Calculations with PBEsol in GPAW are used to identify, among 13 films that contain germanium, a crystal with a work function of 4.12 eV, within 0.05 eV. Candidates are taken one at a time. For each candidate, the mean nearest-neighbour distance has been determined in earlier calculations:

| candidate | crystal structure | film | mean nearest-neighbour distance (Å) |
|---|---|---|---|
| HfTiSi3Ge(100) | C2 | 6.5 Å | 2.560 |
| GeSiC2(11-20) | R3m | 4.7 Å | 1.669 |
| Ti2SiGe(100) | C2/m | 6.5 Å | 2.612 |
| HfNiGe2(100) | Pmn2_1 | 3.9 Å | 2.403 |
| NbWGe4(100) | C2/m | 12.5 Å | 2.678 |
| Si3Ge4C(010) | Cm | 7.5 Å | 2.157 |
| BaGe3(10-11) | P6_3/mmc | 11.5 Å | 2.801 |
| ScNbSiGe(010) | Pmc2_1 | 5.2 Å | 2.533 |
| Pt3Ge(010) | C2/m | 11.7 Å | 2.483 |
| GeSn(10-10) | NiAs type | 10.0 Å | 2.790 |
| CoPtSiGe(010) | Pmc2_1 | 18.1 Å | 2.311 |
| CaNi2Ge2(100) | I4/mmm | 4.0 Å | 2.396 |
| Ta3Si5Ge(001) | C2 | 19.8 Å | 2.573 |

In selecting candidates, use was made of the observation that films that contain germanium with a larger mean nearest-neighbour distance mostly have a smaller work function, according to earlier results.

The search begins with Pt3Ge(010), which gives 5.32 eV.

The value exceeds the target. The next candidate therefore has a larger mean nearest-neighbour distance: BaGe3(10-11), at 2.801 Å, which gives 3.63 eV.

The straight line through the two latest results indicates a mean nearest-neighbour distance of about 2.709 Å. Among those left, NbWGe4(100), at 2.678 Å, is nearest. It yields 4.26 eV.

A straight line through the last two results puts the target at a mean nearest-neighbour distance of about 2.705 Å. Of the remaining candidates, GeSn(10-10) comes nearest, with 2.790 Å, and gives 4.14 eV.

This crystal is therefore the one sought.